Our question: at what share of Ti replaced by W does the film height of TiTeSe (single layer) reach 3.42 Å, within 0.01 Å? We answer it with PBE calculations in GPAW. The answer must come from the settings we can actually run. Those are 0, 33.3, 66.7 and 100 %, and only those.

We begin with a run at 66.7 %. It returns 3.44 Å. We are too high, and one point says nothing about the slope. Next we run at 0 %, and get 3.40 Å. Fit a straight line to the last two points. The target falls at roughly 33 %. So we run at 33.3 %, the nearest setting. We get 3.42 Å. This is close enough to the target of 3.42 Å. We stop here.

Here is the full list of runs. The order is the order of calculation.

```
share replaced (%)  height (Å)
66.7                      3.44
0                         3.40
33.3                      3.42
```